One candidate at a time, the ionisation energy of 9 films with (100) faces is calculated with LDA in CP2K until one comes to 4.6 eV within 0.1 eV. Before the calculations, the structures were relaxed using r2SCAN.

The band gap of each candidate, from earlier calculations, is listed below.

```
candidate     crystal structure              film  band gap (eV)
KHF2(100)                I4/mcm            14.0 Å            6.8
Al2O3(100)                 C2/m            11.5 Å            4.4
Si3Sn(100)                 P2/m  11.4 Å, H-capped            0.6
GaTlTe2(100)             I4/mcm            12.5 Å            0.6
Al2InP3(100)               Imm2             7.9 Å            1.4
MnSeO3(100)                Pnma            12.0 Å            0.9
In3As2P(100)               Imm2             8.5 Å            0.9
SiSn(100)                  Imm2   6.3 Å, H-capped            1.4
Si5C(100)                 I-4m2   5.4 Å, H-capped            0.4
```

For films with (100) faces, earlier data link a larger band gap to a higher ionisation energy in most cases, and this steers the selection.

First comes Al2O3(100). Its ionisation energy is 7.2 eV. Above target. Next is Si3Sn(100), whose band gap is smaller, at 0.6 eV. It returns 4.5 eV. Close enough to 4.6 eV, so this crystal is the one looked for.